**Picking from crystals that contain tellurium by maximum zone-centre phonon frequency without LO shift**

Which of these 11 crystals that contain tellurium reaches a maximum zone-centre phonon frequency without LO shift of 287.60 cm⁻¹ within 8.00 cm⁻¹? Running them in turn with PET-MAD-S 1.6+D3(BJ) in UPET.

Each candidate already has a calculated mean nearest-neighbour distance. The values are below.

```
candidate           mean nearest-neighbour distance (Å)
Sb6Te4Se4S (Cm)                                   2.859
In4Te2SeS (P3m1)                                  2.710
Zn6Te5S (Cm)                                      2.527
CdMoTeO6 (P-42_1m)                                1.864
ZnTe (wurtzite)                                   2.629
CdHg4TeSe4 (Imm2)                                 2.682
InSb3Te4Se2 (Pm)                                  2.883
WMoTe2S2 (Cm)                                     2.511
CdAg2SiTe4 (I-42m)                                2.630
GeSnSb4Te8 (Cm)                                   2.971
MgHg3Te4 (P-43m)                                  2.801
```

Among crystals that contain tellurium, earlier results link a larger mean nearest-neighbour distance to a lower maximum zone-centre phonon frequency without LO shift in most cases. The choice follows this. InSb3Te4Se2 first. Result: 186.89 cm⁻¹. Too low a result points to a smaller mean nearest-neighbour distance, and In4Te2SeS, at 2.710 Å, is calculated next, yielding 244.64 cm⁻¹. From the last two results, a straight line points to a mean nearest-neighbour distance of about 2.581 Å. Ran ZnTe (2.629 Å): 185.62 cm⁻¹. ZnTe does not follow the rule. Other factors besides mean nearest-neighbour distance matter. Going on. Under target, so smaller mean nearest-neighbour distance next. Candidate WMoTe2S2, mean nearest-neighbour distance 2.511 Å. Result: 390.21 cm⁻¹. Linear estimate for mean nearest-neighbour distance: 2.570 Å. Zn6Te5S is closest among those left, with 2.527 Å. Value 289.88 cm⁻¹. That matches the target of 287.60 cm⁻¹. This is the crystal we looked for.